The target was a mean nearest-neighbour distance of 1.933 Å, with a tolerance of 0.030 Å, and the candidates were 16 crystals of three elements. Each run used GFN1-xTB in tblite and covered a single candidate. Before any runs were made, the mean atomic mass of every candidate was available, and the table listed it.

```
candidate  structure  mean atomic mass (u)
B2PN              Pm                 16.65
TaMo3S8         Imm2                 60.44
Ti2CN         P4/nmm                 30.44
Cu3BrCl2        Immm                 56.91
Al4As3P           Pc                 45.46
Ge5SnC6           Cm                 46.16
Ga4AsP3         Amm2                 55.84
Si3GeSn2        Imm2                 65.72
Si7Ge2Sn          Cm                 46.06
GaW4S8         F-43m                 81.66
AlGa3O6           R3                 33.21
In4As3P          R3m                 89.38
AlGa5As6          R3                 68.76
Al3InP4         Amm2                 39.96
W4SeS7            Cm                 86.56
In2AsP            Pm                 83.88
```

For crystals of three elements, earlier results indicated that a higher mean atomic mass mostly went with a larger mean nearest-neighbour distance. We used this to choose among the candidates.

The search started with Si3GeSn2. Its mean nearest-neighbour distance was 2.508 Å. Since the last result was too high, a candidate with a lower mean atomic mass was taken. For B2PN (16.65 u), 1.565 Å was obtained. From the last two results, a linear estimate gave a mean atomic mass of about 35.80 u. Of those not yet calculated, AlGa3O6 was nearest at 33.21 u. It gave 1.931 Å. This crystal met the target within the tolerance, and the search ended after three runs.